For 12 crystals of space group C2/m, the net spin moment per atom is calculated with r2SCAN in VASP, candidate by candidate, until one reaches 1.01 μB within 0.03 μB. Earlier calculations give the volume per atom of each candidate, listed below.

| candidate | volume per atom (Å³) |
|---|---|
| CrPdO2 | 11.2 |
| MnCo2Se4 | 18.1 |
| Na2IrO3 | 11.3 |
| MnH4Br2O2 | 14.7 |
| Ba2LaRuO6 | 15.7 |
| V3MoO8 | 10.2 |
| CaFeBrO2 | 17.3 |
| Ti3Se4 | 20.4 |
| HfV3O8 | 10.4 |
| Cu2As2O7 | 12.3 |
| Ca2PtRhO6 | 11.3 |
| CuCrO2 | 10.9 |

In crystals of space group C2/m, the net spin moment per atom is mostly larger when the volume per atom is larger, as earlier results show. The search uses this trend to pick candidates.

The first candidate is V3MoO8, with a net spin moment per atom of 0.42 μB. The result is too low, so the next candidate has a larger volume per atom: CaFeBrO2, with 17.3 Å³. It gives 1.00 μB. The result is close enough to the target, and the search stops at this crystal.